### Search over the biaxial strain in the (100) plane for a target volume per atom of Al3CoNi (Imm2)

The aim was to find the biaxial strain in the (100) plane at which the volume per atom of Al3CoNi (Imm2) reached 13.07 Å³ within 0.02 Å³. This was determined from PBEsol calculations in VASP 6.6.1. The grid of settings comprised -1, -0.5, 0, +0.5 and +1 % only.

The initial setting was 0 %, giving 12.94 Å³. The run so far had given a value that was too low. The next setting, +0.5 %, was taken on the side indicated because stretching a crystal usually gives it more volume. It yielded 13.02 Å³.

A straight line through the last two runs reached the target at about +0.81 %. The nearest available setting was +1 %, which gave 13.11 Å³. The search ended without a suitable setting. The results for the neighbouring settings +0.5 % and +1 % bracketed the target of 13.07 Å³, yet both lay outside the tolerance. Of the two, +1 % came closest, giving 13.11 Å³, and a straight line between them reached the target at roughly +0.78 %.